Among 9 crystals that contain aluminium, one with a shear modulus of 55 GPa is sought. The tolerance is 3 GPa. Candidates are calculated one after another with PET-OMAD-S in UPET 0.3.1. The table shows the formation energy for each candidate. These values were obtained in earlier calculations.

| candidate | structure | formation energy (eV/atom) |
|---|---|---|
| Al10WMo | P312 | -0.19 |
| Al2GaP2N | Imm2 | -0.58 |
| GaAlSb2 | I-42d | -0.12 |
| Al3Ga3InN7 | Cm | -0.87 |
| Sc2V2AlGaAs2 | Pm | -0.50 |
| AlAgAu | R3m | -0.16 |
| Zr2Al3In3 | P-4m2 | -0.33 |
| Al2GaN3 | P3m1 | -1.18 |
| Al2Cu | I4/mmm | -0.11 |

The choice of candidates is guided by earlier results. For crystals that contain aluminium, those with a higher formation energy mostly have a lower shear modulus. Candidate 1 is Al2GaN3, with a shear modulus of 109 GPa. Too high a value calls for a higher formation energy. The next candidate is Al2GaP2N, at -0.58 eV/atom. The result is 54 GPa. The target of 55 GPa is reached within the tolerance. This crystal is the answer, found after two runs.